## Searching crystals that contain rubidium for a target band gap

The aim is to find, among 10 crystals that contain rubidium, a crystal whose band gap comes to 4.1 eV within 0.2 eV. The band gap of one candidate at a time is calculated with PBEsol in FLEUR. The calculations start from crystal structures that had previously been relaxed with r2SCAN. The following table lists the candidates together with their mean atomic masses, which were available beforehand.

| candidate | mean atomic mass (u) |
|---|---|
| Rb2KInF6 (Fm-3m) | 43.9 |
| Rb5Sr2Bi3 (I4/mmm) | 123.0 |
| RbBi2 (cubic Laves) | 167.8 |
| Rb2Mg2SbP (P4mm) | 62.0 |
| RbCdBr3 (P6_3mc) | 87.5 |
| Rb2SnBr6 (Fm-3m) | 85.5 |
| Rb2TeCl6 (Fm-3m) | 56.8 |
| Rb6IBr5 (C2/m) | 86.6 |
| Rb2Se (antifluorite) | 83.3 |
| Rb6Br5Cl (C2/m) | 79.0 |

For crystals that contain rubidium, earlier results show that the mean atomic mass and the band gap mostly move in opposite directions, with a higher mean atomic mass usually meaning a smaller band gap. This pattern guided which candidates were tried.

The search begins with Rb6IBr5, and the calculation gives 3.6 eV. That result is too low, so the next candidate is a crystal with a lower mean atomic mass: Rb6Br5Cl, whose mean atomic mass is 79.0 u. It gives 4.0 eV. With this the search ended, since this crystal meets the target of 4.1 eV, after two runs in total.